## A search for a target in-plane stress of AlGa2As2P (P3m1) by adjusting the biaxial strain in the (11-20) plane

Calculations with PBEsol in the unnamed plane-wave code are used to find the biaxial strain in the (11-20) plane at which AlGa2As2P (P3m1) has an in-plane stress of -1.76 GPa, to within 0.20 GPa. At settings other than -1.5, -0.75, +0.75 and +1.5 %, no runs could be done.

A first run at -0.75 % results in -1.22 GPa. Up to this point the value was too high. It is known that more stretching needs more tensile stress, so the search moved to -1.5 % and obtained -2.46 GPa. The target of -1.76 GPa lies between the results for -1.5 % and -0.75 %, which are neighbours among the available settings. Neither result is within the tolerance, so the search found no matching setting. The nearest is -0.75 % at -1.22 GPa, and linear interpolation puts the target at about -1.08 %.